# Screening crystals that contain calcium for a crystal with a given bulk modulus

To find a crystal among 12 crystals that contain calcium whose bulk modulus is 183.76 GPa, within 6.00 GPa, we run MACE-MPA-0 calculations in MACE 0.3.16 for one candidate at a time.

We begin from the volume per atom of each candidate, known from earlier calculations and shown in the table below.

```
candidate             volume per atom (Å³)
CaLi2Si2O6 (R-3)                      13.8
BaCaAl4Si2Pb2 (P3m1)                  26.0
Ca2LaTaO6 (C2/m)                      14.6
Ca6GaN5 (P6_3/mcm)                    17.5
CaSnO3 (R-3)                          13.9
Ca2ZnCl2O2 (I4/mmm)                   16.7
CaTa3Pb2O9 (P4/mmm)                   13.4
Ca2MgZn2O5 (R3m)                      14.7
Ca4AlGa3Si4H4 (P3m1)                  17.0
SrCa2Te3 (C2/m)                       34.5
CaTiCd4Sb4 (P2/m)                     27.1
Ca2TaAlO6 (P4/mmm)                    11.9
```

The choice is guided by a trend seen in earlier results for crystals that contain calcium: a larger volume per atom mostly comes with a lower bulk modulus.

1. The first candidate is CaTiCd4Sb4, and its bulk modulus comes out as 42.87 GPa.
2. This is too low, so we turn to a crystal with a smaller volume per atom: Ca2TaAlO6, with 11.9 Å³. It gives 180.29 GPa.

This is the crystal we wanted, and the search ended after two runs.